At which share of Al replaced by In does the volume per atom of Al2O3 (R-3c) reach 12.92 Å³, within 0.20 Å³? This was determined by PBEsol calculations in VASP. Results can be obtained at 0, 25, 50, 75 and 100 %, but not at intermediate or further settings.

The value obtained at 0 %, the starting point, is 8.56 Å³. With the first run at the outermost setting and its value too low, only settings on the opposite side are left to consider. The next run, at 25 %, gives 9.48 Å³. The last step went in the right direction but not far enough, so the next run is at 50 %, which gives 10.21 Å³.

Continuing beyond the last setting to 75 % gives 11.57 Å³, as the previous step had not gone far enough. A linear estimate from the last two results places the target near 100 %, so the next run is made at 100 %, yielding 12.79 Å³. The tolerance is satisfied with this run, which concludes the search after five runs.

The table below lists each run described above, in the sequence in which it was performed.

```
share replaced (%),volume per atom (Å³)
0,8.56
25,9.48
50,10.21
75,11.57
100,12.79
```